# Searching crystals of space group P-3m1 that contain palladium for a chosen density

The task: find, among 10 crystals of space group P-3m1 that contain palladium, a crystal whose density is 6.43 g/cm³, within 0.20 g/cm³. Each candidate gets its own LDA calculation in VASP. Our starting point is the mean atomic mass of each candidate, listed below.

| candidate | mean atomic mass (u) |
|---|---|
| Al2PdSi2 | 43 |
| NiPd2Si6 | 49 |
| Al3Pd2 | 59 |
| In2PdSi2 | 78 |
| Co2PdSi6 | 44 |
| CuPd5Sn6 | 109 |
| AuPd5Sn6 | 120 |
| PdTeSe | 104 |
| Tl2PdSi2 | 114 |
| Ga2PdSi2 | 60 |

The choice follows a trend seen in earlier results for crystals of space group P-3m1 that contain palladium. Those with a higher mean atomic mass mostly have a higher density. We begin the search with NiPd2Si6 and obtain 5.51 g/cm³. We need a higher value, so we choose Ga2PdSi2, with a higher mean atomic mass of 60 u. Its result is 5.96 g/cm³. Linear estimate: a mean atomic mass of about 71 u. Among the remaining crystals, In2PdSi2 (78 u) comes nearest, and its result is 6.59 g/cm³. With this crystal the search is complete after three runs, since it is the one we are looking for.